The task was to set the biaxial strain in the (11-20) plane so that MnAlFe2 (Heusler) had a volume per atom of 10.99 Å³, within 0.03 Å³. Calculations with SevenNet-l3i5+D3(BJ) in SevenNet answered it. We could run the calculations at -2, -1, 0, +1 and +2 % and at no other settings.

The search began at 0 %, which gave 11.13 Å³.

Stretching a crystal usually gives it more volume. The value so far was too high, so this fixed the side to search. We ran -1 % and obtained 10.99 Å³. The result was close enough to the target of 10.99 Å³. The search ended after two runs.